The task is to find out at which biaxial strain in the (0001) plane the minimum direct gap of ScInN2 (P3m1) equals 2.179 eV, within 0.010 eV, using calculations with G0W0@PBE in VASP 6.6.1. Keep in mind that the structures were first relaxed with PBEsol, and only then were the values calculated with another method. The available settings are -1, 0, +1 and +2 %, and runs can only be done at these values.

For a start, we try 0 %, which gives 2.149 eV. Too low. To see which way the value moves, we need a second run, this time at +2 %. It gives 1.939 eV. Moving in this direction made things worse, so next we try -1 %, on the other side, and get 2.181 eV. Good, that lies within the tolerance of the target value. The search ends here. Interpolating between the runs, the value would be exactly 2.179 eV at about -0.94 %.